**Target elastic constant C13: a search over crystals of space group I4_1/a that contain oxygen**

Which of 15 crystals of space group I4_1/a that contain oxygen has an elastic constant C13 of 123.35 GPa, within 4.00 GPa? We compute the elastic constant C13 one candidate at a time with PBEsol in VASP. Below are the volumes per atom of the candidates, as found in earlier calculations.

```
candidate  volume per atom (Å³)
SrWO4                      14.5
NaReO4                     13.9
YAsO4                      11.6
BiVO4                      12.6
CaWO4                      12.8
KTcO4                      16.8
AgTcO4                     13.1
WPbO4                      14.8
CaMoO4                     12.8
BaMoO4                     16.3
AgIO4                      13.5
HfGeO4                     10.2
BaTeO4                     16.6
GeSnO4                     10.4
InAsO4                     10.9
```

Following earlier results for crystals of space group I4_1/a that contain oxygen, in which a larger volume per atom mostly came with a lower elastic constant C13, the choice is made accordingly. The first candidate is NaReO4, with an elastic constant C13 of 21.82 GPa. Below the target, hence HfGeO4 next, whose volume per atom of 10.2 Å³ is smaller. Result: 141.85 GPa. A linear estimate from the last two results points to a volume per atom near 10.8 Å³, so we take InAsO4 (10.9 Å³), the nearest remaining, and get 111.79 GPa. The last two results, joined by a straight line, suggest a volume per atom of roughly 10.6 Å³. The remaining candidate nearest to it, GeSnO4 at 10.4 Å³, yields 123.19 GPa. The result is within tolerance, so this is the crystal sought, and the search ends after four runs.